**A screen of crystals of space group P4/mmm for a chosen mean nearest-neighbour distance**

We search 11 crystals of space group P4/mmm for one with a mean nearest-neighbour distance of 2.1047 Å to within 0.0080 Å, running SevenNet-l3i5+D3(BJ) calculations in SevenNet 0.13.0 one candidate at a time.

We already have the mean atomic mass for all candidates, as listed below.

```json
[
  {"candidate": "Ba2ZrPbO6", "mean atomic mass (u)": 66.91},
  {"candidate": "NaSn2BiO6", "mean atomic mass (u)": 56.54},
  {"candidate": "KLaSn2O6", "mean atomic mass (u)": 51.14},
  {"candidate": "Ca2TiSnO6", "mean atomic mass (u)": 34.27},
  {"candidate": "SrCaPb2O6", "mean atomic mass (u)": 63.81},
  {"candidate": "Sr2TiSnO6", "mean atomic mass (u)": 43.78},
  {"candidate": "RbLiMgF4", "mean atomic mass (u)": 27.53},
  {"candidate": "Sr2ScTaO6", "mean atomic mass (u)": 49.71},
  {"candidate": "Ba2TiSnO6", "mean atomic mass (u)": 53.72},
  {"candidate": "Mg3ZnO4", "mean atomic mass (u)": 25.29},
  {"candidate": "CsRbF2", "mean atomic mass (u)": 64.09}
]
```

We let earlier results for crystals of space group P4/mmm guide the choice. In those, the ones with a higher mean atomic mass mostly have a larger mean nearest-neighbour distance.

The search begins with Ba2ZrPbO6, which gives 2.2974 Å. Too high. We move to NaSn2BiO6, whose mean atomic mass is lower at 56.54 u, and get 2.1763 Å. From a straight line through the last two points, the target should sit at a mean atomic mass of about 50.41 u. Sr2ScTaO6, at 49.71 u, is the closest one left and gives 2.1395 Å. A linear estimate from the last two results points to a mean atomic mass near 43.25 u. Among those left, Sr2TiSnO6 is closest with 43.78 u, and its result is 2.1335 Å. Since the result is above the target, we pick a crystal with a lower mean atomic mass, namely Ca2TiSnO6 (34.27 u). It gives 2.1040 Å. That lies close enough to 2.1047 Å, so this is the crystal the search was meant to find.